For 13 crystals that contain nitrogen, the question is which one has an elastic constant C33 of 531.30 GPa, give or take 20.00 GPa. The elastic constant C33 of each candidate is calculated in turn with PET-OMat-S in UPET 0.3.1. Each candidate's volume per atom comes from earlier calculations and is shown in the following table.

```
candidate   structure  volume per atom (Å³)
AlGa2In2N5      I-4m2                13.109
MoN         NiAs type                10.043
ScAlN2           P3m1                12.594
CsVCuN2         P-4m2                17.452
Nb3CrN4          R-3m                10.434
ZrWMo2N4        P-3m1                10.613
InSiCN           P3m1                12.873
Al3Ga4N7          R3m                11.276
Sc3Al2GaN6       P3m1                12.790
ZrHf3Al4N8      P-3m1                10.478
Al3Ga2As4N      I-4m2                20.192
Nb2MoN3        I4/mmm                10.874
Sc2GaN3        I4/mmm                11.072
```

The choice of candidates follows a pattern seen in earlier results for crystals that contain nitrogen: a larger volume per atom mostly comes with a lower elastic constant C33.

For Al3Ga2As4N, the first candidate, the result is 103.41 GPa. The result falls short of the target. Moving to a smaller volume per atom, the next candidate is AlGa2In2N5 (13.109 Å³), which gives 215.85 GPa. That is too low, so a crystal with a smaller volume per atom comes next: MoN, with 10.043 Å³. It gives 522.61 GPa. This is the crystal that was looked for, so the search ends here.